Screening crystals that contain sodium for a target minimum direct gap

We search 12 crystals that contain sodium for a crystal with a minimum direct gap of 1.2 eV, accepting deviations up to 0.2 eV. Each candidate is calculated separately with MS2 in VASP. The geometries entering the calculations had been obtained earlier by relaxation with PBEsol.

The table below gives the known mean atomic mass of all candidates.

\begin{tabular}{lrr}
\hline
candidate & structure & mean atomic mass (u) \\
\hline
NaH & rock salt & 12.0 \\
Na2Zn2TeC & Pmm2 & 52.7 \\
Na6Se2ClO8F & Fm-3m & 26.6 \\
NaTcO4 & I4\_1/a & 30.7 \\
Na3Li2F5 & R-3m & 17.8 \\
NaF & rock salt & 21.0 \\
NaHO & P2\_1/m & 13.3 \\
Na3Ag2F5 & R-3m & 38.0 \\
Na6S2ClO8F & Fm-3m & 21.4 \\
Na2Ge2Br3Cl3 & P-4m2 & 53.7 \\
NaNbO3 & Cmcm & 32.8 \\
NaCl & rock salt & 29.2 \\
\hline
\end{tabular}

The choice of candidate follows a trend seen in earlier results for crystals that contain sodium: where the mean atomic mass is higher, the minimum direct gap is mostly smaller.

As the first candidate we take Na2Ge2Br3Cl3. Its minimum direct gap comes out at 0.4 eV. Since the result lies below the target, we turn to a crystal with a lower mean atomic mass, namely Na2Zn2TeC at 52.7 u. It gives 0.4 eV. To raise the value toward the target, a crystal with a lower mean atomic mass is chosen next: Na3Ag2F5, at 38.0 u, which gives 1.9 eV. In total, three runs were carried out, and the search ends without locating the wanted crystal. From the trend in the results and the guiding rule, its mean atomic mass ought to lie between 38.0 u and 52.7 u, but the remaining candidates all fall outside this window. The nearest value found belongs to Na3Ag2F5 and amounts to 1.9 eV.